This search looks for the strain along [11-20] under uniaxial stress that brings the uniaxial stress of ZnCdTe2 (P3m1) to −0.75 GPa within 0.07 GPa. All runs use PBEsol in VASP 6.6.1. Runs are possible only at the following settings: -1.5, -0.75, +0.75 and +1.5 %.

The search begins at +0.75 %, which gives 0.35 GPa. The value so far is too high. Because more stretching needs more tensile stress, the next run uses −0.75 %, which gives −0.36 GPa.

Next, −1.5 % is chosen as the setting nearest to −1.57 %, where a straight line through the last two runs meets the target. It gives −0.74 GPa. With this result inside the tolerance, no further runs are needed.